TiCrCN (R3m): biaxial strain in the (0001) plane required for a given in-plane stress

For TiCrCN (R3m), the biaxial strain in the (0001) plane giving an in-plane stress of 10.042 GPa, to within 0.900 GPa, was sought through a series of calculations with PET-OMat-S in UPET. At no setting other than -2, -1, +1 and +2 % was a run possible.

The first run, at -2 %, gave -7.914 GPa. It was known that more stretching needs more tensile stress. As the value was too low, +1 % was chosen next, and it gave 4.789 GPa.

A straight line through the last two runs reached the target at about +2.2 %. The nearest available setting, +2 %, gave 9.951 GPa. This met the tolerance, and the search stopped after three runs.